Screening arsenic-doped crystals by maximum gap near the Fermi level

Using PBE in the unnamed code, I calculate the maximum gap near the Fermi level of 10 arsenic-doped crystals one at a time until one gives 1.700 eV within 0.060 eV.

From earlier calculations, I already have the change in volume per atom for every candidate:

```
candidate   crystal structure                      defect  change in volume (%)
HfSiO4               I4_1/amd  As-doped, cell of 36 atoms                 4.999
LaYGeO5                    Pc  As-doped, cell of 32 atoms                 5.381
Cd2TeSe                   R3m  As-doped, cell of 28 atoms                -0.405
HfTiNi2Sn2             Pmn2_1  As-doped, cell of 24 atoms                -1.644
AlGaIn2N4                  Pm  As-doped, cell of 32 atoms                 4.334
MnS                      R-3m  As-doped, cell of 28 atoms                 0.042
ZnS                  wurtzite  As-doped, cell of 36 atoms                 0.839
MgCdS2                   P3m1  As-doped, cell of 36 atoms                 0.800
ZnAlInSe4                 I-4  As-doped, cell of 35 atoms                -0.204
La2O3                   P-3m1  As-doped, cell of 30 atoms                 6.003
```

My choice was guided by earlier results for arsenic-doped crystals. In these, a larger change in volume per atom mostly comes with a larger maximum gap near the Fermi level. Starting with As-doped AlGaIn2N4, I obtain a maximum gap near the Fermi level of 0.621 eV. Since the value is below the target, I choose As-doped La2O3, whose change in volume per atom is larger at 6.003 %. Its result is 2.338 eV. The last two results, joined by a straight line, suggest a change in volume per atom of about 5.383 %. I take As-doped LaYGeO5 (5.381 %) as the nearest candidate left and get 1.701 eV. This is the crystal I was looking for.